Which of 9 point defects in crystals that contain selenium has a change in volume per atom of -1.0 %, within 0.1 %, is determined by calculating the change in volume per atom of one candidate at a time with PBE+D3(BJ) in VASP 6.6.1.

The table below lists the distance to the site's neighbours of each candidate, taken from earlier calculations.

```
candidate	crystal structure	defect	mean distance to neighbours (Å)
Ta2TeSe3	P3m1	As-doped, cell of 36 atoms	2.572
Hf2TeSe3	P-3m1	5.56% N	2.046
ZrHf2Te3Se3	P3m1	8.33% Cl	2.656
ZrSn2Se5S	P3m1	In-doped, cell of 36 atoms	2.744
W2Mo2Se3S5	P3m1	11.1% I	2.768
Sn2SeS3	P3m1	Ge-doped, cell of 24 atoms	2.531
TaNbTe2Se2	P-6m2	Ga-doped, cell of 24 atoms	2.681
WSeS	P6_3mc	Re-doped, cell of 24 atoms	2.468
TiSeS	P3m1	Cl-doped, cell of 27 atoms	2.533
```

For point defects in crystals that contain selenium, earlier results indicate that the change in volume per atom is mostly larger where the distance to the site's neighbours is larger. This trend is used to select the next candidate. The first calculation, for In-doped ZrSn2Se5S, gives -0.2 %. Since the value exceeds the target, the search moves to a smaller distance to the site's neighbours and takes As-doped Ta2TeSe3 (2.572 Å). Its result is -0.3 %. The result is too high. The next candidate therefore has a smaller distance to the site's neighbours: Re-doped WSeS, at 2.468 Å, which gives -1.0 %. The target of -1.0 % is met by Re-doped WSeS, which gives -1.0 %.